## Searching crystals that contain bromine for a target longitudinal speed of sound

We ask which of 13 crystals that contain bromine has a longitudinal speed of sound of 2.5 km/s, within 0.1 km/s. We compute the longitudinal speed of sound for one candidate at a time with PBEsol in the unnamed code. We list the candidates together with their known mean atomic masses.

| candidate | structure | mean atomic mass (u) |
|---|---|---|
| Cs2ZrBr6 | Fm-3m | 92.94 |
| RbAuI2Br | P-1 | 123.23 |
| LaBr2Cl | Pm | 83.54 |
| In4I2BrCl | Cm | 103.55 |
| Rb2Au2IBr5 | P1 | 109.13 |
| La2BrCl5 | Pm | 66.87 |
| PbSbS2Br | C2/m | 94.60 |
| La2Br5Cl | Pm | 89.10 |
| CuAg3Br4 | P-43m | 88.35 |
| Ca5Br8Cl2 | P4/n | 60.70 |
| MgPb2Br6 | P-31m | 102.01 |
| AgBr | zinc blende | 93.89 |
| Sr5Br8Cl2 | P4/n | 76.55 |

Earlier results for crystals that contain bromine show that a higher mean atomic mass mostly goes with a lower longitudinal speed of sound. This trend guides the choice of candidates.

The first candidate is AgBr. Its longitudinal speed of sound comes out as 2.8 km/s. The value lies above the target, so we move to a higher mean atomic mass. MgPb2Br6 has 102.01 u and gives 3.0 km/s. The result for MgPb2Br6 moved away from the target, against the rule of thumb. The mean atomic mass is therefore not the only factor. The search continues. Since the value is above the target, we try Rb2Au2IBr5, with a higher mean atomic mass of 109.13 u. This gives 2.0 km/s. The last two results define a straight line. It meets the target at a mean atomic mass of roughly 105.57 u. We take In4I2BrCl (103.55 u), the nearest candidate left, and obtain 2.5 km/s. The target, 2.5 km/s, is thus met by this crystal. In total the search took four runs.